Tuning the strain normal to the plane of Li (bcc) by biaxial strain in the (001) plane

We determine the biaxial strain in the (001) plane at which the strain normal to the plane of Li (bcc) reaches −3.34 %, within 0.30 %, using r2SCAN calculations in the unnamed code. Calculations are available only at -1.6, -0.8, +0.8 and +1.6 %.

We begin at +0.8 %, which gives −2.00 %.

The value so far is too high. Since a crystal that is stretched in a plane usually gets thinner across it, the next run used +1.6 %, which gave −3.36 %. The result meets the target of −3.34 % within the tolerance, ending the search after two runs.